The task is to find which of 9 films with (11-20) faces has a surface energy of 0.987 J/m², to within 0.060 J/m². Calculations with PET-OMat-S in UPET 0.3.1 give the surface energy of one candidate at a time. The following table reports the mean nearest-neighbour distance of each candidate as known from earlier calculations.

| candidate | crystal structure | film | mean nearest-neighbour distance (Å) |
|---|---|---|---|
| MgCdTe2(11-20) | P3m1 | 6.9 Å | 2.7826 |
| Al2GaCu2(11-20) | P3m1 | 8.2 Å | 2.4898 |
| AlCo2(11-20) | P-3m1 | 7.9 Å | 2.4109 |
| BP(11-20) | wurtzite | 8.0 Å | 1.9183 |
| Ni4PdPt2(11-20) | R3m | 4.0 Å | 2.4487 |
| Al2GaIn2P5(11-20) | R3m | 4.0 Å | 2.3575 |
| SrSb2O6(11-20) | P-31m | 8.0 Å | 2.0213 |
| Al4InSb5(11-20) | R3m | 8.9 Å | 2.7014 |
| Li4AlCu2Ag(11-20) | R-3m | 6.4 Å | 2.5017 |

The search draws on a trend among films with (11-20) faces: in earlier results, those with a larger mean nearest-neighbour distance mostly show a lower surface energy.

For the first candidate, Li4AlCu2Ag(11-20), the calculation gives 0.742 J/m².

The value lies below the target, and AlCo2(11-20), with a smaller mean nearest-neighbour distance of 2.4109 Å, comes next. The calculation yields 2.080 J/m².

From the last two results, a linear estimate places the target at a mean nearest-neighbour distance of about 2.4851 Å. We choose Al2GaCu2(11-20), whose mean nearest-neighbour distance of 2.4898 Å is nearest, and obtain 0.892 J/m².

The last two results, joined by a straight line, reach the target at a mean nearest-neighbour distance of about 2.4835 Å. Next comes Ni4PdPt2(11-20), the closest left at 2.4487 Å, which gives 1.968 J/m².

This search ends without success. Judging by the guiding rule and the results to date, the wanted crystal should show a mean nearest-neighbour distance from 2.4487 Å to 2.4898 Å. The candidates not yet tried all lie outside that interval. The closest value comes from Al2GaCu2(11-20): 0.892 J/m².